The strain along [0001] under uniaxial stress at which the mean nearest-neighbour distance of AuPt (WC type) reaches 2.8454 Å, within 0.0009 Å, was sought by calculations at the PET-OMat-S level with UPET 0.3.1. Calculations can be performed only at the following settings: -1, -0.5, 0, +0.5 and +1 %.

The starting point was 0 %, for which 2.8404 Å was found. The first value lies below the target. To establish which way to proceed, a second run was carried out at +0.5 %. The result was 2.8360 Å.

A linear estimate from the two most recent runs gives about −0.57 %. Since −0.5 % is the nearest available setting, it was used. The result was 2.8450 Å. This lies within the tolerance, and the search is ended.